Which of 15 crystals that contain yttrium had a band gap of 5.2 eV, within 0.2 eV? To find out, we calculated the band gap of one candidate at a time, using HSE06 in the unnamed plane-wave code. The volume per atom of each candidate was already known from earlier calculations. We listed these values in the table below.

```
candidate  structure  volume per atom (Å³)
Y3AlO          Pm-3m                  20.9
GdYSc2O6      Pmn2_1                  12.3
YCuSO         P4/nmm                  15.3
BaYFe2O5      P4/mmm                  12.8
Y2O3            Pnma                  12.7
Y4O            Pm-3m                  24.5
Y2TaAs3O        Immm                  21.1
Y2O3           P-3m1                  13.4
Y2TaP3O         Immm                  19.7
YTaO4           P2/c                  12.3
LaYO3           C2/m                  15.0
LuYAl2O6      P4/mmm                   9.8
Y3InO6            R3                  14.0
SrYFe2O5      P4/mmm                  12.4
Y3CdN          Pm-3m                  22.5
```

Our choice was guided by earlier results for crystals that contain yttrium. In those, a larger volume per atom had mostly come with a smaller band gap. Our first calculation was for Y2O3 (P-3m1), which gave 5.7 eV. We were above the target. Following the rule of thumb, we tried Y3InO6, whose volume per atom of 14.0 Å³ is larger. The result was 5.3 eV. This crystal met the target of 5.2 eV within the tolerance, so we stopped.